At what share of Au replaced by In does Au (bcc) reach a density of 9.42 g/cm³, within 0.60 g/cm³? I worked it out with OFR2 calculations in VASP. Runs are only possible at 0, 25, 50, 75 and 100 %, so I'll stick to those.

I started at 0 % and got 18.97 g/cm³. With the first run placed at one end of the range of settings and its result too high, all remaining candidates lie on a single side. Among them, 50 % comes next, and it gives 12.78 g/cm³. From a linear estimate on the last two runs, the target should be at about 77 %. I went with 75 %, the nearest option, and it gives 9.73 g/cm³. Since this is within the tolerance, I ended the search here.